This memo describes a search for the biaxial strain in the (0001) plane at which MoSe2 (P6_3/mmc) has a volume per atom of 18.3 Å³, with a tolerance of 0.1 Å³. The calculations use PET-OMAD-S+D3(BJ) in UPET 0.3.1. Calculations are available only at the following settings: -3, -2, -1 and 0 %.

An initial run is made at -2 % and gives 18.1 Å³. At this stage the result is too low. It is known that stretching a crystal usually gives it more volume. The search therefore moves to 0 %, where the value is 18.7 Å³. A straight line through the last two runs reaches the target at about -1.3 %. The nearest available setting is -1 %, which gives 18.4 Å³. This meets the tolerance, and the search is complete after three runs.

The following table records all runs described above, in chronological order.

```
strain (%)	volume per atom (Å³)
-2	18.1
0	18.7
-1	18.4
```